## Target volume per atom among crystals that contain selenium

The question here is which of the 13 crystals that contain selenium comes to a volume per atom of 33.80 Å³, to within 0.60 Å³. Calculations are done one candidate at a time, with r2SCAN in VASP.

Each candidate's mean atomic mass, known in advance, is as follows.

```
candidate,mean atomic mass (u)
Be4Se3S (P-43m),38.13
Na4Se5S (Cm),51.89
Zn2TeSe (R3m),84.33
MgSe (NiAs type),51.64
Bi2SeSI2 (Pmc2_1),130.47
Pb4TeSeS2 (Fmm2),137.44
GeSnSe4 (Cmmm),84.54
CrSeO6 (P4/mmm),28.37
Zn2CdSnTe2Se2 (Cmm2),96.88
Zn2Cu4SiGeSe8 (Amm2),69.84
CrGe2Se2S (Immm),64.54
GeBi2Te2Se2 (Imm2),129.10
Mg2Ag4GeSnSe8 (C2),81.45
```

For crystals that contain selenium, earlier results link a higher mean atomic mass to a larger volume per atom in most cases, so candidates were chosen with this in mind. First candidate: Na4Se5S, 24.31 Å³. The value is below the target, so Zn2CdSnTe2Se2 is chosen for its higher mean atomic mass of 96.88 u. Its result is 29.75 Å³. On a linear estimate the target corresponds to a mean atomic mass of about 130.37 u. Among those left, Bi2SeSI2 lies closest with 130.47 u. Its result is 34.06 Å³. As this is close enough to the target of 33.80 Å³, no further crystals were examined.